At which pressure does the mean nearest-neighbour distance of Mn2CoNi (Pmmm) reach 2.3870 Å, within 0.0020 Å? Calculations with PET-OMat-S in UPET answer this. For this question the available settings are 0, 4, 8 and 12 GPa, and the answer must be drawn from among them.

We begin at 4 GPa and obtain 2.4014 Å. It helps here to recall that pressure usually brings the atoms closer together. The value obtained so far is too high, so the next run uses 12 GPa, on the side this indicates, and yields 2.3720 Å.

A linear estimate from the last two runs places the target near 7.9 GPa. We take the nearest available setting, 8 GPa, and obtain 2.3863 Å. With this result inside the tolerance, the search is complete. It took three runs.